### Screening crystals that contain tantalum by elastic constant C33

Among 8 crystals that contain tantalum, we look for a crystal whose elastic constant C33 equals 435 GPa within 10 GPa. Each candidate is calculated in turn with PET-MAD-S 1.6 in UPET.

Earlier calculations report the mean nearest-neighbour distance of all candidates, and the table below summarises these values.

```
candidate           mean nearest-neighbour distance (Å)
TaRuN2 (P3m1)                                     1.975
TaMo2CN2 (P3m1)                                   2.181
Ti6Ta (I4/mmm)                                    2.830
TaAg2 (P6_422)                                    2.803
TaAl (P4/mmm)                                     2.800
Ta4SiC3 (P6_3/mmc)                                2.263
TaNb2Si3C6 (P3m1)                                 1.960
Ta3WMo4N4 (P4mm)                                  2.182
```

Earlier results for crystals that contain tantalum show that those with a larger mean nearest-neighbour distance mostly have a lower elastic constant C33, and this trend guides the choice among the candidates. The first candidate, Ti6Ta, gives 140 GPa. The value falls short of the target, and we choose TaMo2CN2, whose mean nearest-neighbour distance is smaller at 2.181 Å. It gives 601 GPa. The value exceeds the target, and we choose TaAl, whose mean nearest-neighbour distance is larger at 2.800 Å. It gives 179 GPa. To bring the value up, we select Ta3WMo4N4, whose mean nearest-neighbour distance of 2.182 Å is smaller, and obtain 437 GPa. The result identifies this crystal as the one sought.